Which biaxial strain in the (001) plane brings the density of Zr2HfTiSi4 (Pm) to 6.31 g/cm³, within 0.01 g/cm³? Calculations with PET-OMat-S in UPET can answer this. No settings other than 0, +1, +2 and +3 % can be used for the runs.

At 0 %, the calculation gives 6.38 g/cm³. Because stretching a crystal usually lowers its density, and the current value is too high, the appropriate next step is +2 %. The run there gives 6.24 g/cm³.

Drawing a straight line through the two most recent points puts the target near +1.0 %, so the next run is at +1 %, the closest setting available, and it yields 6.31 g/cm³. That is close enough to the target of 6.31 g/cm³, and the search concludes after three runs.